Tuning of Si2GeSn (Pmm2) toward a target volume per atom by means of the share of Si replaced by Pb

The share of Si replaced by Pb at which the volume per atom of Si2GeSn (Pmm2) reaches 34.51 Å³, within 0.50 Å³, is determined from calculations with PET-OMAD-S in UPET. The settings accessible to the calculations are restricted to 0, 25, 50, 75 and 100 %.

The initial run is performed at 50 % and gives 29.10 Å³. This value is too low. Since a single run does not show in which direction the setting must be changed, a second calculation is performed at 0 %, which gives 23.87 Å³. The result moved away from the target, and the search is continued in the opposite direction at 75 %, where 31.78 Å³ is obtained. The previous step went in the right direction but not far enough. The next calculation is therefore performed further on, at 100 %, and gives 34.71 Å³. The target value, 34.51 Å³, is thus reached within the tolerance, and the search was stopped. An interpolation between the runs places the exact value of 34.51 Å³ at about 98.3 %.